At which biaxial strain in the (001) plane does the maximum atomic spin moment of La2Co3 (Cmce) reach 0.76 μB, to within 0.01 μB? We answer this with PBEsol calculations in VASP 6.6.1. Only the settings -2, -1, 0, +1 and +2 % are available for runs.

The search begins with a run at −2 %, which gives 0.85 μB.

Since the first run already used a setting at the edge of the range and gave too high a value, only one direction is left. The run with −1 % gives 0.83 μB.

A straight line through the last two runs reaches the target at about +2.5 %. The nearest available setting is +2 %, which gives 0.71 μB.

From the last two runs, a linear estimate places the target at about +0.7 %. At +1 %, the nearest available setting, we obtain 0.76 μB.

That is close enough to the target of 0.76 μB, and the search stops.